**Density of states near the Fermi level of TiPt3 (Cu3Au type) as a function of thickness of a film with (111) faces**

The thickness of a film with (111) faces at which the density of states near the Fermi level of TiPt3 (Cu3Au type) equals 0.40 states/eV per atom, to within 0.01 states/eV per atom, is found by calculations in FLEUR MaX-R8.1 with PBEsol. The set of settings for which results can be obtained is limited to 6.8, 9, 11.3 and 13.5 Å.

The first run, at 9 Å, gives 0.49 states/eV per atom. Too high, direction unknown. Second run at 13.5 Å: 0.40 states/eV per atom. The tolerance is met, so no further run is needed.